### Dependence of the mean nearest-neighbour distance of Si9Pb (R3m) on pressure

This section finds, by PBE calculations in the unnamed plane-wave code, the pressure at which the mean nearest-neighbour distance of Si9Pb (R3m) comes within 0.002 Å of 2.373 Å. Calculations are available only at 0, 2, 4 and 6 GPa.

The first run, at 4 GPa, gives 2.357 Å.

It is known that pressure usually brings the atoms closer together. As the value so far is too low, the search continued with 2 GPa. The result was 2.373 Å.

The run at 2 GPa gives 2.373 Å, which is within tolerance. The search is complete.